At which biaxial strain in the (001) plane does the in-plane stress of AlIn3Sb3N (Pmm2) come to -0.3 GPa? We accept results within 0.1 GPa. The calculations use PET-OMat-S in UPET. The runs are limited to -1, -0.5, +0.5 and +1 %.

We start at -1 %. The result is -0.6 GPa. The result was too low, so the setting had to change. From physics, more stretching needs more tensile stress. This points to +0.5 %, which gave 0.3 GPa.

We draw a straight line through the last two results. It meets the target at about -0.50 %. So we run at -0.5 %, the closest available setting, and get -0.3 GPa. So the target of -0.3 GPa is met within the tolerance. It took three runs.